**How a crystal with a target defect formation energy is picked out from molybdenum vacancies in crystals that contain sulfur**

Among 12 molybdenum vacancies in crystals that contain sulfur, the one with a defect formation energy of 6.59 eV is to be found, to within 0.10 eV. The candidates are calculated one at a time in UPET with PET-OMat-S+D3(BJ).

The maximum shift of a host atom of each candidate is known from earlier calculations and is listed in the following table.

| candidate | crystal structure | defect | max. shift of a host atom (Å) |
|---|---|---|---|
| WMoSe3S | P3m1 | Mo vacancy, cell of 23 atoms | 0.14 |
| Mo4Te3S5 | P3m1 | Mo vacancy (site 1 of 4), cell of 35 atoms | 0.18 |
| W2Mo2SeS7 | P3m1 | Mo vacancy (site 1 of 2), cell of 35 atoms | 0.08 |
| Mo2TeSeS2 | P3m1 | Mo vacancy (next to 6 S), cell of 23 atoms | 0.06 |
| WMoS4 | P-6m2 | Mo vacancy, cell of 23 atoms | 0.03 |
| Mo2TeS3 | P3m1 | Mo vacancy (next to 3 S and 3 Te), cell of 23 atoms | 0.23 |
| MoTeS | P-3m1 | Mo vacancy (next to 6 S), cell of 35 atoms | 0.21 |
| MoSeS | Cm | Mo vacancy (site 2 of 3), cell of 26 atoms | 0.12 |
| W3MoS8 | P-6m2 | Mo vacancy, cell of 47 atoms | 0.06 |
| Mo4TeSeS6 | Cm | Mo vacancy (site 4 of 4), cell of 23 atoms | 0.36 |
| Mo4TeSe4S3 | Pm | Mo vacancy (next to 3 S, 2 Se and 1 Te), cell of 23 atoms | 0.50 |
| W2Mo2Se7S | P3m1 | Mo vacancy (site 2 of 2), cell of 35 atoms | 0.07 |

From earlier results it is known that, for molybdenum vacancies in crystals that contain sulfur, the defect formation energy is mostly lower when the maximum shift of a host atom is larger. This rule, which is limited to molybdenum vacancies in crystals that contain sulfur, is followed here.

First, the Mo vacancy in Mo4Te3S5 is calculated, and a value of 3.77 eV is found. The result lies below the target. For this reason the Mo vacancy in WMoS4 is taken next, as its maximum shift of a host atom is smaller (0.03 Å). A value of 6.64 eV is obtained. The target, 6.59 eV, is met within the tolerance, so the search ends with this crystal after two runs.